# A search of crystals of three elements for a prescribed maximum zone-centre phonon frequency without LO shift

The question considered here is which of 9 crystals of three elements has a maximum zone-centre phonon frequency without LO shift of 535 cm⁻¹, within 20 cm⁻¹. The maximum zone-centre phonon frequency without LO shift is calculated for one candidate at a time with PBEsol in GPAW.

The bulk modulus of each candidate, known from earlier calculations, is listed in the table below.

| candidate | structure | bulk modulus (GPa) |
|---|---|---|
| SrTiO3 | cubic perovskite | 186.2 |
| Si2P2S | Cmc2_1 | 41.4 |
| RbBiSe2 | R-3m | 35.5 |
| ZrHfN2 | P4/mmm | 281.1 |
| AlBP2 | P-4m2 | 115.8 |
| Al5Sb2As3 | Imm2 | 63.7 |
| Ru2SiGe | P2_1 | 213.0 |
| In5Sb2As3 | Imm2 | 50.8 |
| TaW2C3 | P-6m2 | 372.7 |

For crystals of three elements, previous results indicate that the maximum zone-centre phonon frequency without LO shift is mostly higher where the bulk modulus is higher. The choice of the next candidate is based on this trend.

Starting with RbBiSe2, one obtains a maximum zone-centre phonon frequency without LO shift of 155 cm⁻¹. This is too low, so a crystal with a higher bulk modulus is taken next: ZrHfN2, whose bulk modulus is 281.1 GPa. It gives 517 cm⁻¹. The search thus ends with this crystal, whose value matches the target of 535 cm⁻¹ within the tolerance.